## Looking for the right formation energy among crystals that contain silver

The search here runs through 11 crystals that contain silver, looking for a formation energy of -0.4376 eV/atom within 0.0500 eV/atom. Each candidate is calculated in turn with MACE-MPA-0, using MACE. Each candidate's mean nearest-neighbour distance has been calculated before, and the values are listed below.

```
candidate          mean nearest-neighbour distance (Å)
AlCuAg (I4mm)                                    2.614
Co2Cu3Ag (Pm)                                    2.530
Zn8Ag7Au (Pm-3m)                                 2.751
LiAgBi2O6 (R3)                                   2.145
Ag2PdSn (Pm)                                     2.852
NiCuAg4Ge2 (Pmm2)                                2.692
Ag3AsO3 (R3c)                                    2.012
YAgO3 (P6_3cm)                                   2.119
Cu2Ag10Sn3Sb (Pm)                                2.901
MnIn2AgSeS3 (Cm)                                 2.479
CoAgSn2 (Pmn2_1)                                 2.638
```

Among crystals that contain silver, a larger mean nearest-neighbour distance has mostly gone together with a higher formation energy in earlier results, and that pattern guides the search.

Starting with LiAgBi2O6, the calculation gives -1.0309 eV/atom.

Since the value is below the target, MnIn2AgSeS3 follows, its mean nearest-neighbour distance of 2.479 Å being larger. It returns -0.4466 eV/atom.

This is the crystal the search was looking for, found after two runs.